# Matching a chosen electron affinity within a set of films with (010) faces

This search goes through 12 films with (010) faces looking for an electron affinity of 2.385 eV within 0.100 eV. The electron affinity of each candidate comes from a separate PBE calculation in GPAW 26.7.0. Structure relaxation was done in an earlier step, using PBEsol.

For reference, the candidates and their band gaps from earlier calculations are:

\begin{tabular}{lrrr}
\hline
candidate & crystal structure & film & band gap (eV) \\
\hline
GaAlN2(010) & Pmc2\_1 & 16.3 Å & 2.412 \\
Si2GeN4(010) & P2\_1/m & 5.9 Å & 1.691 \\
AlGa4InAs2P4(010) & Cm & 5.9 Å & 0.182 \\
ZrS2(010) & P2\_1/c & 12.7 Å & 0.766 \\
Ru2Te3Se(010) & – & 13 Å, Se at the surface & 0.253 \\
SiGeN2O(010) & Cc & 8.5 Å & 2.409 \\
AlIn5As6(010) & Cm & 19.1 Å & 0.588 \\
SrCl2(010) & Pnnm & 10.0 Å & 5.112 \\
AlInP2(010) & Pmc2\_1 & 20.8 Å & 1.443 \\
BaH2(010) & Pnma & 4.1 Å & 2.718 \\
BaSnS2(010) & P2\_1/c & 18.0 Å & 1.723 \\
Hg2TeSe(010) & Pmc2\_1 & 7.7 Å & 0.509 \\
\hline
\end{tabular}

The search draws on a trend seen in earlier results for films with (010) faces: a larger band gap mostly comes with a smaller electron affinity. To begin, we calculate Si2GeN4(010) and obtain 4.477 eV. We need to come down, so we try SrCl2(010), whose band gap of 5.112 eV is larger. The calculation gives 2.402 eV. That matches 2.385 eV within the tolerance, so this crystal is the one, found after two runs.